## Search among crystals of space group R3 that contain silicon for a wanted elastic constant C11

The search covers 10 crystals of space group R3 that contain silicon. Sought: an elastic constant C11 of 308 GPa within 5 GPa, calculated with PET-OMat-S in UPET, one candidate per run.

Known formation energy per candidate, taken from previous calculations:

| candidate | formation energy (eV/atom) |
|---|---|
| Ru4SiSn3 | -0.095 |
| Co3MoSi3Ge | -0.345 |
| Ru4SiPb3 | 0.355 |
| NiIr3Si4 | -0.548 |
| Mn4SiGe3 | -0.207 |
| Ru4SiGe3 | -0.331 |
| Fe4Si3Pb | -0.005 |
| Co3PdSi4 | -0.502 |
| Fe4Si3Ge | -0.384 |
| CrIr3Si4 | -0.479 |

Earlier results for crystals of space group R3 that contain silicon show that a higher formation energy mostly goes with a lower elastic constant C11. This guides the choice of the next candidate.

1. For Mn4SiGe3, calculated first, the result is 229 GPa.
2. Since the value is below the target, NiIr3Si4 follows, with its lower formation energy of -0.548 eV/atom. It gives 333 GPa.
3. A linear estimate through the last two points gives a formation energy of about -0.466 eV/atom. Candidate CrIr3Si4 (-0.479 eV/atom) is nearest and gives 240 GPa.
4. The last two results, joined by a straight line, place the target near a formation energy of -0.529 eV/atom. Of the remaining candidates, Co3PdSi4 (-0.502 eV/atom) is closest. Result 311 GPa.

This crystal meets the target within tolerance, found after four runs. End of search.